Which of 11 crystals of space group P6_3/mmc has an entropy at 298 K of 50 J/(K·mol of atoms), within 1 J/(K·mol of atoms)? To answer this, the entropy at 298 K is computed with PBEsol, using VASP 6.6.1, for one candidate at a time.

From earlier calculations, the volume per atom is known for every candidate. The values are shown below.

| candidate | volume per atom (Å³) |
|---|---|
| BaAuSb | 30.0 |
| Li3As | 15.7 |
| Sn | 34.9 |
| Li3Sb | 19.3 |
| InAuO2 | 14.7 |
| Mg2Sn | 22.4 |
| BaLiSb | 30.7 |
| Li3N | 8.4 |
| Pt | 15.1 |
| HfBeSi | 13.8 |
| Li3P | 14.3 |

For crystals of space group P6_3/mmc, earlier results show a general trend: where the volume per atom is larger, the entropy at 298 K is mostly higher. This trend guides the choice.

The search begins with Mg2Sn, and the calculation gives 40 J/(K·mol of atoms).

This is too low, so the next candidate should have a larger volume per atom: BaAuSb, with 30.0 Å³. It gives 49 J/(K·mol of atoms).

This is close enough to the target of 50 J/(K·mol of atoms), and the search among the crystals ends here.